Among 13 crystals that contain mercury, one with an elastic constant C11 of 129.36 GPa, within 2.00 GPa, was sought. Each candidate was calculated in turn with Stillinger-Weber in LAMMPS. Before the search, the volume per atom of each candidate was already known from earlier calculations:

```
candidate      structure  volume per atom (Å³)
Zn5Hg3S8            P3m1                  21.7
Hg5Se2S3             R3m                  26.3
ZnHgSe2           P6_3mc                  25.3
CdHg2S3            I-4m2                  25.0
CdHg4S5             P3m1                  25.1
Zn3Cd2HgSe6         P3m1                  25.1
Hg7Se3S4             R3m                  26.4
Zn5HgSe6            P3m1                  23.6
ZnHgS2            P6_3mc                  22.3
HgTe         zinc blende                  33.7
HgSe         zinc blende                  28.1
Cd3HgS4            P-43m                  24.9
Zn3HgTe4          P6_3mc                  29.6
```

Among crystals that contain mercury, a larger volume per atom mostly went with a lower elastic constant C11 in earlier results, and the search made use of this.

1. The search began with Zn3HgTe4, whose elastic constant C11 came out as 80.92 GPa.
2. To raise the value, a smaller volume per atom was needed. ZnHgS2, with a volume per atom of 22.3 Å³, came next and gave 130.38 GPa.

This was the crystal that had been looked for, and the search ended after two runs.